### Formation energy of crystals that contain barium: search for a target value

Target: a formation energy of −3.085 eV/atom, within 0.100 eV/atom. Candidates: 16 crystals that contain barium. Method: MACE-MPA-0 in MACE 0.3.16, one candidate per run. Values of volume per atom for each candidate, from earlier calculations, are listed below.

```
candidate               volume per atom (Å³)
Ba2CaTi4PbO12 (I4/mmm)                12.643
Ba4TaGaO8 (C2/m)                      16.350
BaSeO4 (F-43m)                        18.675
BaNb2O6 (P4/mmm)                      14.817
BaTiAlBO6 (R3)                        13.491
BaTiS3 (R3m)                          22.889
Ba2YTaO6 (Fm-3m)                      15.591
BaNb2PbO6 (P4mm)                      14.177
Ba2ScTaO6 (P4/mmm)                    14.496
Ba3HfTi2O9 (Pmm2)                     13.948
BaScAlB2O7 (R3)                       16.566
Ba2MgI2Cl4 (I4/mmm)                   37.983
BaMgGe (P4/nmm)                       29.238
CsBaI3 (Cmcm)                         54.975
BaSrAl8 (C2/m)                        22.928
BaSrAl2As2 (Pm)                       27.686
```

In earlier results for crystals that contain barium, volume per atom and formation energy mostly increase together. Candidates are chosen accordingly.

First run: Ba3HfTi2O9, with a formation energy of −3.323 eV/atom. Since the value is below the target, BaScAlB2O7 is chosen next for its larger volume per atom of 16.566 Å³. It yields −3.057 eV/atom. This meets the target of −3.085 eV/atom, so the search ends with this crystal after two runs.